**Worked example: which of the crystals that contain magnesium has the wanted minimum direct gap**

We are given 10 crystals that contain magnesium. We look for one whose minimum direct gap equals 1.3 eV to within 0.1 eV. Each candidate is calculated separately with PBE in the unnamed plane-wave code.

Earlier calculations give the volume per atom of each candidate. The table below lists these values.

| candidate | volume per atom (Å³) |
|---|---|
| Mg2ZnCdSe4 (Cm) | 26.8 |
| MgWO4 (P2/c) | 11.3 |
| MgZnO2 (R-3m) | 9.9 |
| Mg3ZrSn2O9 (P-3m1) | 13.8 |
| MgHfO3 (Cm) | 11.0 |
| MgSiO3 (P2_1/c) | 10.8 |
| MgZn4S5 (R3m) | 20.7 |
| Ba3MgNb2O9 (P-3m1) | 14.0 |
| K2MgSnF6 (C2/m) | 16.2 |
| MgSiP2 (I-42d) | 21.2 |

We can use a trend found in earlier results for crystals that contain magnesium. In these crystals, the minimum direct gap is mostly smaller where the volume per atom is larger. That guides our choice. The first candidate is MgZnO2. Its minimum direct gap comes out as 2.7 eV. The last result lies above the target. We pick Ba3MgNb2O9, since its volume per atom of 14.0 Å³ is larger. Its result is 3.0 eV. The rule of thumb fails for Ba3MgNb2O9. Its result lies further from the target. The volume per atom is only a rough guide, and we continue. We are above the target. We therefore move to a larger volume per atom. The candidate MgSiP2 has 21.2 Å³ and gives 1.4 eV. The tolerance is met. We have found the crystal after three runs.